## Searching over share of Sn replaced by Si for a target volume per atom in SnC (zinc blende)

I looked for the share of Sn replaced by Si at which SnC (zinc blende) has a volume per atom of 14.1 Å³, allowing 0.3 Å³ either way, and used LAK in VASP 6.6.1 for every run. The available settings are 0, 25, 50, 75 and 100 %. No runs are possible between or beyond these values.

The search began at 25 %, with a result of 14.8 Å³. The result lies above the target, but one run says nothing about the direction, so I added a run at 50 %. That gave 13.2 Å³. This search ended without a match. 25 % and 50 % are next to each other among the available settings, and their results enclose 14.1 Å³, yet both fall outside the tolerance. I record 25 % as the closest, with 14.8 Å³. Interpolating linearly between them puts the target at about 36 %.